At which share of Ge replaced by Si does the Young's modulus of NbCoGe (half-Heusler) reach 282.4 GPa, within 1.0 GPa? To answer this I ran calculations with PBEsol in GPAW. As it stands, we can compute results at 0, 25, 50, 75 and 100 % and at no other settings.

At 0 %, the first calculation gave 270.6 GPa. 25 % was tried next, because the first run, made at the end of the range of settings, gave a value that was too low and left candidates on one side only. It gave 276.4 GPa. A linear estimate from the last two runs places the target at about 51 %. I ran the nearest available setting, 50 %, and obtained 282.1 GPa. As this is within the tolerance, no further runs were needed. The search took three runs in total.

I have collected all of these runs in the following table, in chronological order.

```
share replaced (%)  Young's modulus (GPa)
0                                   270.6
25                                  276.4
50                                  282.1
```